## Locating the share of Ni replaced by Cu at which Ni (fcc) reached the desired lattice parameter a

In this section, the share of Ni replaced by Cu was sought at which the lattice parameter a of Ni (fcc) reached 3.606 Å to within 0.006 Å. The runs were made with MACE-MPA-0 in MACE. Calculations could be performed at 0, 25, 50, 75 and 100 %, and at these settings alone.

The search began at 50 %, where the value came out at 3.580 Å.

As the result lay below the target and the direction was not yet known, a second run was made at 75 %. This gave 3.605 Å.

Since the value was within the tolerance, the search concluded, having required two runs in all.